### Finding a suitable shear modulus among crystals that contain iridium

We have 8 crystals that contain iridium and want one with a shear modulus of 46.3 GPa, within 1.0 GPa. The shear modulus is calculated for one candidate at a time, with PET-MAD-S 1.6 using UPET 0.3.1. The table below lists the volume per atom of each candidate, taken from earlier calculations.

```
candidate  structure  volume per atom (Å³)
Ir3Te2Se4         Cm                 21.15
CuPdIr2B2         Cc                 12.04
IrAsS         Pmn2_1                 16.96
IrTeSe        Pmn2_1                 21.96
IrBiS         Pmn2_1                 20.61
RhIrMo6        P-4m2                 15.26
Ir3Te5Se          Cm                 23.57
IrSbS         Pmn2_1                 19.50
```

Earlier results for crystals that contain iridium show that those with a larger volume per atom mostly have a lower shear modulus, and this guides the choice of candidates.

1. We begin with Ir3Te2Se4. Its shear modulus comes out as 49.8 GPa.
2. This is above the target. A larger volume per atom should help. IrTeSe has a volume per atom of 21.96 Å³, and its result is 46.1 GPa.

This matches the target within the tolerance, so this crystal is the one we were looking for.